### The band gap of crystals of space group Cm that contain nitrogen and a search for a chosen value

Suppose we want a crystal with a band gap of 1.725 eV, give or take 0.070 eV, among 8 crystals of space group Cm that contain nitrogen. We calculate the band gap of the candidates one by one with PBE, using CP2K. We begin with what earlier calculations tell us: the mean nearest-neighbour distance of every candidate, shown in the table below.

```
candidate  mean nearest-neighbour distance (Å)
TaW3CN3                                   1.98
VW3CN3                                    1.98
Al2InN3                                   1.94
AlGaInN3                                  1.97
AlGa5P5N                                  2.25
ScAlIn4N6                                 2.08
Ga5AsP3N                                  2.24
NaLiGe4N6                                 1.90
```

For crystals of space group Cm that contain nitrogen, earlier results show that the mean nearest-neighbour distance and the band gap mostly move in opposite directions, so that a larger mean nearest-neighbour distance goes with a smaller band gap. We used this trend to pick the next candidate.

Our first choice is VW3CN3, with a calculated band gap of 0.000 eV. This is too low, so we next take a crystal with a smaller mean nearest-neighbour distance: Al2InN3, whose mean nearest-neighbour distance is 1.94 Å. It gives 1.613 eV. The result is below the target. Following the rule of thumb, we turn to a smaller mean nearest-neighbour distance and try NaLiGe4N6 (1.90 Å), which gives 2.317 eV. In all, three runs were made. Read together with the rule behind the search, their results put the mean nearest-neighbour distance of the wanted crystal between 1.90 Å and 1.94 Å. No remaining candidate has a mean nearest-neighbour distance in that range, so the search ends without a result. The closest was Al2InN3, at 1.613 eV.